Among 8 crystals of space group Imm2, we search for one whose effective hole mass equals 1.267 mₑ to within 0.050 mₑ. Each candidate is calculated in turn with PBE in Quantum ESPRESSO. Each candidate's minimum direct gap is known from earlier calculations. These values are shown below.

| candidate | minimum direct gap (eV) |
|---|---|
| ScTa2AlO8 | 2.83 |
| Al2GaAs2P | 1.52 |
| Ga2InAsP2 | 0.46 |
| Ga7AsP6 | 1.28 |
| MgCd2Te2S | 0.86 |
| Mg7Te2Se2S3 | 1.86 |
| AlIn2As2P | 0.33 |
| Ga5SbP4 | 0.49 |

Within crystals of space group Imm2, earlier results link a larger minimum direct gap to a larger effective hole mass in most cases, which offers a guide for the search. The search starts with Ga7AsP6, whose effective hole mass is found to be 0.197 mₑ. As the value is too low, the next candidate should have a larger minimum direct gap. For ScTa2AlO8, with 2.83 eV, the calculation gives 2.124 mₑ. A linear estimate from the last two results suggests a minimum direct gap near 2.14 eV. The closest remaining candidate is Mg7Te2Se2S3, with 1.86 eV, which yields 0.606 mₑ. The search can be summarised briefly. Its guiding rule and the values found so far indicate a minimum direct gap between 1.86 eV and 2.83 eV for the wanted crystal. No candidate left to try has a value in that window, and so the search concludes without a result. Across the three runs, the value nearest the mark was 0.606 mₑ, obtained for Mg7Te2Se2S3.